Reaching a set density in Sr2BBrN2 (R-3m) by varying the biaxial strain in the (0001) plane

I looked for the biaxial strain in the (0001) plane at which the density of Sr2BBrN2 (R-3m) hits 3.703 g/cm³ (tolerance 0.007 g/cm³), using PET-OMat-S in UPET. Runs are only available at -3, -2, -1 and 0 %.

The first run, at 0 %, gives 3.657 g/cm³.

The value is too low, and since stretching a crystal usually lowers its density, the next run uses -2 %. It gives 3.757 g/cm³.

A linear estimate from the last two runs points to about -0.9 %, so I ran the nearest setting, -1 %: 3.707 g/cm³.

That is within the tolerance, so the search stops here.